At which thickness of a film with (11-20) faces does the ionisation energy of GaAlAs2 (P3m1) come to 5.341 eV, within 0.009 eV? This is answered with calculations using PBE+D4 in VASP 6.6.1. All structures used here had first been relaxed with PBEsol. The choice is limited to 4, 6, 8 and 10 Å, because runs were possible only at these settings.

The search begins at 4 Å, and the result there is 5.608 eV.

With the first run at the limit of the range and its value too high, only the settings on the far side were left to try. 8 Å came next and gave 5.339 eV. This is within the tolerance, so the search ended after two runs.